The goal: among 14 crystals that contain tin, find a minimum direct gap of 1.58 eV. Within 0.05 eV is fine. The minimum direct gap comes from LDA, run in GPAW, candidate by candidate. One thing to know: the crystal structures came from an earlier relaxation with r2SCAN+rVV10.

First, the mean atomic mass. We already have it for all of them:

| candidate | mean atomic mass (u) |
|---|---|
| GeSnSe2 (P4mm) | 87.3 |
| HfSn2Se3S3 (Cm) | 83.2 |
| Sn4TeSeS2 (Pm) | 93.2 |
| Ge4SnTe4Se (R3m) | 99.9 |
| Sn2TeSe (P2_1/m) | 111.0 |
| Ge2Sn2Te3Se (Pm) | 105.6 |
| GeSn2Se3S3 (Cm) | 71.5 |
| ZnSnO2 (P4mm) | 54.0 |
| TaSn2SbO6 (Pmm2) | 63.6 |
| PtSnSe4 (P2/m) | 104.9 |
| SnAsBr (P3m1) | 91.2 |
| SnPS3 (R-3) | 49.2 |
| SnPHO3 (Cc) | 33.1 |
| Sn2SeS (Pmc2_1) | 87.1 |

We look at earlier results for crystals that contain tin. Those with a higher mean atomic mass mostly show a smaller minimum direct gap. So we choose with that in mind.

Let's begin with Ge4SnTe4Se. We get 0.59 eV.

The value is too low, so we move to a lower mean atomic mass. We take GeSn2Se3S3 (71.5 u) and get 0.49 eV.

With GeSn2Se3S3 we drifted away from the target. So there's more to it than the mean atomic mass. Let's continue. With the last result too low, SnPS3 is chosen next for its lower mean atomic mass of 49.2 u. Its calculation gives 1.58 eV.

That matches 1.58 eV. This is the one. It took three runs.